**Setting the volume per atom of Pb3O4 (Pbam) by biaxial strain in the (100) plane**

At what biaxial strain in the (100) plane does the volume per atom of Pb3O4 (Pbam) reach 17.432 Å³, within 0.040 Å³? Calculations with r2SCAN in the unnamed plane-wave code answer this. Runs are possible only at -1.5, -0.75, 0, +0.75 and +1.5 %.

The first setting tried is 0 %. It yields 17.040 Å³.

Current value: too low. Because stretching a crystal usually gives it more volume, we move to +1.5 %. Result: 17.426 Å³.

This meets the target, 17.432 Å³, within the tolerance. The search took two runs.